# Which crystal fits? A target surface energy among films with (110) faces

This search covers 12 films with (110) faces. The goal is a surface energy of 1.03 J/m², within 0.10 J/m². Candidates are calculated one at a time with LDA in SIESTA. Previous calculations provide the mean nearest-neighbour distance for all candidates. They are listed in the following table.

```
candidate      crystal structure    film  mean nearest-neighbour distance (Å)
NbO(110)                   Pm-3m   9.9 Å                               2.0055
ZnCdPt2(110)              P4/mmm   4.1 Å                               2.6574
InN(110)             zinc blende  10.6 Å                               2.1145
MgO(110)               rock salt  13.4 Å                               2.0495
In(110)                      bcc   7.9 Å                               3.1799
Li2InPd(110)               F-43m   6.7 Å                               2.6172
CuBr(110)            zinc blende  10.1 Å                               2.3898
AuPd(110)                 P4/mmm  10.0 Å                               2.7555
CdSe(110)            zinc blende   6.5 Å                               2.5911
FeNi(110)                 P4/mmm   3.5 Å                               2.3558
SrSe(110)              rock salt  19.7 Å                               3.0232
CdCoIrSi(110)               P4mm   4.0 Å                               2.3714
```

Earlier data on films with (110) faces help here. In these, the surface energy is mostly lower where the mean nearest-neighbour distance is larger. This tells us which candidate to try.

1. ZnCdPt2(110) is calculated first. Its surface energy is 2.08 J/m².
2. Too high. We move to a larger mean nearest-neighbour distance and choose SrSe(110) (3.0232 Å). The result is 0.97 J/m².

This is the crystal we were looking for. The search stops here.